# Which of the crystals that contain tin has the wanted band gap

The question is this. Which of 13 crystals that contain tin has a band gap of 2.42 eV, within 0.10 eV? The band gap is calculated for one candidate at a time, with PBE in Quantum ESPRESSO 7.5. Before these calculations, all structures were relaxed with PBEsol.

We already know the mean atomic mass of all candidates. It is listed below.

| candidate | structure | mean atomic mass (u) |
|---|---|---|
| MgCdGeSnO6 | R3 | 42.4 |
| MgSnO3 | R32 | 38.2 |
| MgZnSn2O6 | R3 | 42.3 |
| ZrHfSnPb3O9 | Cm | 76.9 |
| ZrSnO3 | cubic perovskite | 51.6 |
| Sc3CdAg2Sn3 | Amm2 | 91.0 |
| Sn2PbSe3 | P-3m1 | 113.6 |
| SnSiO4 | I4_1md | 35.1 |
| SiSn | R3m | 73.4 |
| InAgAu4Sn6 | P3m1 | 143.6 |
| Si4GeSnC4 | Imm2 | 35.2 |
| CoAgSn2 | P-3m1 | 101.1 |
| CaSiSnO5 | C2/c | 33.4 |

The choice is guided by a trend. For crystals that contain tin, those with a higher mean atomic mass mostly show a smaller band gap.

The first candidate is ZrSnO3. Its band gap comes out as 1.78 eV. This is too low. The next candidate should have a lower mean atomic mass. We take CaSiSnO5, with a mean atomic mass of 33.4 u. It gives 3.47 eV. Drawing a straight line through the last two points, we expect the target at a mean atomic mass of roughly 44.7 u. We take MgCdGeSnO6 (42.4 u), the nearest remaining. The result is 1.65 eV. A straight line through the two latest results suggests a mean atomic mass of about 38.6 u. Since MgSnO3 lies nearest, at 38.2 u, it is calculated next. The value is 2.39 eV. The result matches the target of 2.42 eV. This crystal is the one sought.